We search 11 crystals that contain silicon for one with a mean nearest-neighbour distance of 2.2308 Å, within 0.0200 Å. Each candidate is calculated in turn with SCAN in GPAW.

We already know the mean atomic mass of all candidates. It is listed here.

| candidate | mean atomic mass (u) |
|---|---|
| SiSn (zinc blende) | 73 |
| SiC (rock salt) | 20 |
| Si2GeC (P-4m2) | 35 |
| SiSn (P3m1) | 73 |
| WSiGe (Cmcm) | 95 |
| SiGe (I-4m2) | 50 |
| Si3Sn (P3m1) | 51 |
| Be2SiGeAs2P2 (P1) | 41 |
| SiGe (P-6m2) | 50 |
| Be2SiGeP4 (I-4) | 30 |
| Si2Sn2SO7 (Cm) | 36 |

For crystals that contain silicon, earlier results suggest that the mean atomic mass and the mean nearest-neighbour distance tend to rise together. That helps in choosing which candidate to try.

1. The first candidate is Si2GeC, and its mean nearest-neighbour distance comes out as 2.0758 Å.
2. Since the value is too low, we move to SiGe (I-4m2), which has a higher mean atomic mass (50 u). The result is 2.5724 Å.
3. Linear estimation from the last two results points to a mean atomic mass of about 40 u. Next is Be2SiGeAs2P2, closest at 41 u, giving 2.2218 Å.

The search ends with Be2SiGeAs2P2, which gives 2.2218 Å. This took three runs.